### Finding a crystal with a given work function among films with (110) faces that contain germanium

Among 9 films with (110) faces that contain germanium, we looked for one with a work function of 5.01 eV, allowing 0.07 eV, and evaluated the candidates one by one with PBEsol in GPAW 26.7.0. The mean nearest-neighbour distance of every candidate is available from earlier calculations and is collected here.

| candidate | crystal structure | film | mean nearest-neighbour distance (Å) |
|---|---|---|---|
| ScGe(110) | Cmcm | 11.1 Å | 2.65 |
| NbWGe4(110) | C2/m | 9.3 Å | 2.64 |
| Ru2SiGe(110) | P4/mmm | 8.3 Å | 2.50 |
| BaGe2(110) | I4_1/amd | 6.7 Å | 2.75 |
| BeCoNiGe(110) | F-43m | 7.7 Å | 2.30 |
| Pt2SiGe(110) | P4mm | 4.9 Å | 2.45 |
| CaBe2Ge2(110) | P4/nmm | 4.0 Å | 2.39 |
| ZrSiGe(110) | F222 | 6.6 Å | 2.59 |
| Li2ZnGe(110) | F-43m | 4.3 Å | 2.54 |

The choice is guided by earlier results for films with (110) faces that contain germanium, in which a larger mean nearest-neighbour distance mostly came with a smaller work function.

1. The search began with Pt2SiGe(110), with a result of 4.85 eV.
2. This is too low, so we turned to a crystal with a smaller mean nearest-neighbour distance: CaBe2Ge2(110), whose mean nearest-neighbour distance is 2.39 Å, gives 3.88 eV.
3. The outcome for CaBe2Ge2(110) runs against the rule of thumb, showing that the mean nearest-neighbour distance does not account for everything. The search continued. Since the result is too low, we chose BeCoNiGe(110), whose mean nearest-neighbour distance is smaller at 2.30 Å, and obtained 4.97 eV.

BeCoNiGe(110) meets the target with 4.97 eV, after three runs in total.